## Search over biaxial strain in the (001) plane for a set strain normal to the plane in TiWTe8 (P422)

At what biaxial strain in the (001) plane does the strain normal to the plane of TiWTe8 (P422) reach 1.33 %, within 0.10 %? Calculations with MACE-MPA-0 in MACE answer this. Runs are available only at -2.4, -1.2, +1.2 and +2.4 %.

The search starts at −1.2 %. The result there is 0.63 %.

A value that is too low calls for a change of setting. It is known that a crystal that is stretched in a plane usually gets thinner across it. This points to −2.4 %. With −2.4 %, the value is 1.28 %. The result meets the target within the tolerance. No further runs are needed.